Finding the biaxial strain in the (0001) plane that gives Mo2Te3Se (P3m1) the wanted volume per atom

At which biaxial strain in the (0001) plane does the volume per atom of Mo2Te3Se (P3m1) reach 22.414 Å³, within 0.040 Å³? To answer this, we ran PBE+D3(BJ) calculations in VASP. The available runs cover -2.25, -1.5, -0.75 and 0 %, and nothing in between or beyond.

We start at 0 %, which gives 22.957 Å³.

So far the result is too high. We know that stretching a crystal usually gives it more volume, so the search moves to −1.5 %. That run gives 22.428 Å³.

This is close enough to the target of 22.414 Å³, and the search ends after two runs.